## Searching crystals that contain nitrogen for a wanted Fermi velocity

Among 13 crystals that contain nitrogen, the task is to find one with a Fermi velocity of 3.8 ×10⁵ m/s, within 0.2 ×10⁵ m/s. Candidates were run with LDA in ABINIT, one by one. Structures were relaxed with PBE first, and the properties were then calculated on those fixed structures with a different method.

We already know the mean atomic mass for all candidates, as shown below.

| candidate | structure | mean atomic mass (u) |
|---|---|---|
| TaNbN2 | P-6m2 | 75.5 |
| SrN2 | I4/mmm | 38.5 |
| TaNbCN | P3m1 | 75.0 |
| HfN | NiAs type | 96.2 |
| VN | wurtzite | 32.5 |
| HfN | zinc blende | 96.2 |
| TiHgSbN | P3m1 | 96.1 |
| NbMoN2 | P-6m2 | 54.2 |
| CrN | rock salt | 33.0 |
| HfN | WC type | 96.2 |
| Ni2BrN | P3m1 | 52.8 |
| WN | WC type | 98.9 |
| HfNbN2 | P-6m2 | 74.9 |

Within crystals that contain nitrogen, the mean atomic mass and the Fermi velocity have mostly risen together in earlier results: a higher mean atomic mass, a higher Fermi velocity. That helps decide where to look. First in line is CrN. Its Fermi velocity is 2.2 ×10⁵ m/s. That is too low, so a crystal with a higher mean atomic mass comes next: NbMoN2, with a mean atomic mass of 54.2 u. It gives 3.8 ×10⁵ m/s. That settles it: NbMoN2 gives 3.8 ×10⁵ m/s, close enough to 3.8 ×10⁵ m/s, after two runs.